## The strain along the line at right angles to a shortest lattice vector under uniaxial stress at which PbBi2Se4 (single layer) reaches the wanted electron affinity

I looked for the strain along the line at right angles to a shortest lattice vector under uniaxial stress at which PbBi2Se4 (single layer) has an electron affinity of 4.98 eV, within 0.01 eV. The runs used r2SCAN in VASP 6.6.1. Keep in mind that the settings are limited to 0, +1, +2 and +3 %.

The starting point was +1 %, which gave 5.04 eV. That was above the target, and one run can't show the direction. A second run at 0 % gave 4.98 eV. This lies within the tolerance of the target. The search took two runs.